Screening of crystals of two elements for a target degree of spin polarisation near the Fermi level

This section searches 12 crystals of two elements for a degree of spin polarisation near the Fermi level of 48.14 % within 2.00 %, calculating one candidate at a time with mBEEF in VASP. The geometries on which these values rest were obtained by relaxation with PBEsol.

The table below gives the known mean atomic mass of every candidate.

| candidate | mean atomic mass (u) |
|---|---|
| Al2Ru5 (R-3m) | 80 |
| MnPt5 (Cmmm) | 172 |
| Co3Mo (P6_3/mmc) | 68 |
| Al2Fe5 (R-3m) | 48 |
| FeNi (P4/mmm) | 57 |
| MnPt7 (Cmmm) | 178 |
| YCo2 (cubic Laves) | 69 |
| Nb2Co7 (C2/m) | 66 |
| MnAl (P4/mmm) | 41 |
| Fe3Sn (P6_3/mmc) | 72 |
| CoNi (P4/mmm) | 59 |
| MnPd5 (Cmmm) | 98 |

For crystals of two elements, previous calculations indicate that the degree of spin polarisation near the Fermi level is mostly lower where the mean atomic mass is higher. The candidates are selected on this basis.

The search begins with Al2Ru5. Its degree of spin polarisation near the Fermi level is 5.75 %. Being below the target, the result points to a crystal with a lower mean atomic mass. For MnAl, with 41 u, the calculation gives 47.20 %. This is the crystal that was looked for, and the search stops here.